At what biaxial strain in the (001) plane does the density of TiAl2 (I4_1/amd) come to 3.57 g/cm³, within 0.01 g/cm³? The runs below, done with PBEsol in VASP 6.6.1, answer this. I should say that runs are possible at 0, +1, +2 and +3 % and at nothing in between.

At 0 %, the first calculation gave 3.62 g/cm³. Up to now the value is too high. It is known that stretching a crystal usually lowers its density. Following that, the search moves on to +2 %, where the result is 3.52 g/cm³. A linear estimate from the last two runs gives about +1.0 %. The next run was therefore at +1 %, the nearest available setting, with a result of 3.57 g/cm³. That meets the target within the tolerance, so there was no need to go further. In all, the search used three runs.